**Matching a set minimum direct gap within crystals of space group Cm**

Candidates: 10 crystals of space group Cm. Target: a minimum direct gap of 0.41 eV, within 0.04 eV. Method PBE, code VASP 6.6.1, one candidate per run.

Each candidate's mean atomic mass is available in advance, as listed here.

| candidate | mean atomic mass (u) |
|---|---|
| GaIn5P6 | 69.14 |
| Ba4Cu2S3O3 | 68.38 |
| Ge2BiSbTeSe4 | 102.16 |
| ZnCdGe2O4 | 48.38 |
| Si9Ge | 32.54 |
| Ga4B3P7 | 37.72 |
| Ge3Sn2Te5 | 109.33 |
| MgCd3O4 | 53.19 |
| AlIn2As2P | 72.91 |
| YAlInN3 | 45.45 |

In earlier results for crystals of space group Cm, the minimum direct gap is mostly smaller when the mean atomic mass is higher. This is used to choose the next candidate.

For GaIn5P6, the first candidate, the minimum direct gap comes out as 0.53 eV. Since the value is above the target, a candidate with a higher mean atomic mass follows: AlIn2As2P, at 72.91 u. Result: 0.46 eV. The value is above the target, so Ge2BiSbTeSe4 comes next. Its mean atomic mass, 102.16 u, is higher, and its result is 0.30 eV. After three runs, no match was found. The results so far and the rule that guided the search place the wanted mean atomic mass between 72.91 u and 102.16 u, and no untried candidate falls in that range. The closest result was that of AlIn2As2P, at 0.46 eV.